At what biaxial strain in the (100) plane does PdPtSiGe (Pm) have a volume per atom of 15.576 Å³, within 0.030 Å³? PBE runs in the unnamed code are used to find out. Runs are possible only at -4.5, -3, -1.5 and 0 %.

The first run, at 0 %, gives 16.000 Å³.

So far the result is too high, and stretching a crystal usually gives it more volume. That points to -3 %, which gives 15.572 Å³.

Close enough to 15.576 Å³. The search stops after two runs.